For Mg2Co3Ni3C2 (P-4m2), the biaxial strain in the (001) plane is adjusted until the calculated volume per atom lies within 0.04 Å³ of 10.42 Å³. All runs use MACE-MPA-0 in MACE. Runs can be performed at -3, -1.5, 0, +1.5 and +3 %, and at no other setting.

Run 1: at 0 %, result 10.86 Å³. The setting −3 % is chosen next, since the value so far is too high and stretching a crystal usually gives it more volume. The calculation at −3 % gives 10.44 Å³. The deviation from 10.42 Å³ is within the tolerance. The search is complete after two runs.